This problem asks for the share of Te replaced by S that brings the transverse speed of sound of HgTe (zinc blende) to 1.765 km/s, within 0.020 km/s. Each run is a Stillinger-Weber calculation in LAMMPS. A run may be performed at each of the settings 0, 25, 50, 75 and 100 %, but at no other setting.

The first run, at 75 %, gives 1.623 km/s. The value is too low, and with only one run the direction is undetermined. The second run, at 100 %, gives 1.775 km/s. This lies within the tolerance of the target value, and no further runs are needed.